This search goes through 12 crystals that contain cadmium, calculating the bulk modulus of each in turn with PBE in the unnamed code, until one reaches 135.36 GPa within 3.00 GPa. Known values of the formation energy, from earlier calculations, for each candidate:

| candidate | structure | formation energy (eV/atom) |
|---|---|---|
| Li2CdSiS4 | I-4 | -0.99 |
| MgCd2O3 | P3m1 | -1.49 |
| Cd6TeSeS4 | C222 | -0.60 |
| CdHgSeS | P3m1 | -0.41 |
| Na2CdPb | F-43m | -0.16 |
| Zn3CdTe2SeS | Cm | -0.55 |
| ZnCd4S5 | Imm2 | -0.68 |
| La2TlCdAg4 | P4/mmm | -0.27 |
| GaInCdO4 | Imma | -1.51 |
| Cd2Hg3Te3Se2 | Cm | -0.32 |
| MgZn3Cd2O6 | P31m | -1.46 |
| Mg2ZnCdS4 | Pm | -1.08 |

Earlier results for crystals that contain cadmium show that those with a higher formation energy mostly have a lower bulk modulus. This guides the choice.

The first candidate is Na2CdPb, and its bulk modulus comes out as 23.49 GPa.

Below target, so the search moves to a lower formation energy: GaInCdO4 at -1.51 eV/atom gives 136.54 GPa.

With a result matching 135.36 GPa, this crystal is the one looked for. It took two runs.